Which of 10 crystals of three elements has a net spin moment per atom outside the frozen 4f shells of 0.55 μB, within 0.04 μB? To answer this, the net spin moment per atom outside the frozen 4f shells was calculated one candidate at a time using PBE+U in VASP 6.6.1. The following table summarises the volume per atom of each candidate as known from earlier calculations.

| candidate | structure | volume per atom (Å³) |
|---|---|---|
| DyMnO3 | P6_3cm | 12.90 |
| ErVO4 | I4_1/amd | 13.46 |
| Eu4Dy6Si17 | Imm2 | 21.10 |
| GdEr4Zn5 | P4/mmm | 22.43 |
| SmGdB12 | P4/mmm | 9.95 |
| Sm2Mn2O7 | Fd-3m | 12.00 |
| TbNiO3 | Pnma | 11.04 |
| Nd2EuS4 | I-42d | 23.24 |
| SmEuB12 | Fm-3m | 10.17 |
| ErFeO3 | Pnma | 11.35 |

Among crystals of three elements, previous results suggest that when the volume per atom is larger, the net spin moment per atom outside the frozen 4f shells is mostly larger too, so this relation was used to select candidates.

1. The first calculation was done for Nd2EuS4, and the result is 1.00 μB.
2. This is too high, so the next candidate should have a smaller volume per atom: Eu4Dy6Si17, with a volume per atom of 21.10 Å³, which gives 1.05 μB.
3. Contrary to the rule of thumb, the result for Eu4Dy6Si17 went away from the target, showing that the volume per atom is not all that counts, and so the search carries on. Because the last result is too high, DyMnO3 was taken next, as its volume per atom of 12.90 Å³ is smaller, and the calculation gives 0.80 μB.
4. As this is too high, a crystal with a smaller volume per atom was needed, so SmEuB12 (volume per atom of 10.17 Å³) came next and gave 0.00 μB.
5. According to a straight line through the last two results, a volume per atom of about 12.05 Å³ should meet the target. The closest of the remaining crystals is Sm2Mn2O7, with 12.00 Å³, which gives 0.55 μB.

This meets the target of 0.55 μB within the tolerance, so the search ends with this crystal after five runs.